Goal: find the share of Th replaced by Sc at which the mean nearest-neighbour distance of Th (fcc) reaches 3.4053 Å, within 0.0100 Å. We run PET-MAD-S 1.6 calculations in UPET. The setup allows runs at 0, 50, 75 and 100 % and at no other settings.

Starting point 0 %. Result: 3.5146 Å. The value from the first run, at an end of the range, is too high. The search therefore continues on the remaining side with 50 %, and the result is 3.4089 Å. That is within the tolerance. The search takes two runs in total.